**Which pressure gives Hf2TiO6 (P-3m1) the band gap I want**

At which pressure does the band gap of Hf2TiO6 (P-3m1) reach 1.942 eV, within 0.007 eV? I answered this with PBEsol calculations in VASP. The only settings available for runs are 0, 5, 10, 15 and 20 GPa.

The first run, at 0 GPa, gives 1.852 eV. Since the starting setting was already an extreme one and the result was too low, I could only move in one direction. The next run, with 5 GPa, gives 1.891 eV. A straight line through the last two runs reaches the target at about 11.5 GPa. The nearest setting available is 10 GPa, which gives 1.928 eV. Still short of the target in the same direction. At 15 GPa the result is 1.962 eV. The two neighbouring settings 10 GPa and 15 GPa enclose the target of 1.942 eV, but both results miss it by more than the tolerance. The best I have is 10 GPa, which gives 1.928 eV. By linear interpolation, the target would sit at about 12.1 GPa.

For reference, I have collected all of these runs below in the order I ran them.

```
pressure (GPa)  band gap (eV)
0                       1.852
5                       1.891
10                      1.928
15                      1.962
```